Ba3N (P6_3/mcm): solving for the strain along [0001] under uniaxial stress at a wanted mean nearest-neighbour distance

For Ba3N (P6_3/mcm), I searched for the strain along [0001] under uniaxial stress that gives a mean nearest-neighbour distance of 2.761 Å within 0.001 Å, using PBE+D3 in CP2K 2026.2. There are no runs outside -1, -0.5, 0, +0.5 and +1 %, so intermediate settings cannot be checked.

At -1 % the result is 2.748 Å.
The last value is too low, and stretching a crystal usually moves its atoms apart. The next setting is therefore -0.5 %, with a result of 2.752 Å.
The last two runs, joined by a straight line, reach the target at roughly +0.63 %. At +0.5 %, the nearest possible setting, the result is 2.761 Å.
That is within the tolerance of the target, so the search stops here after three runs.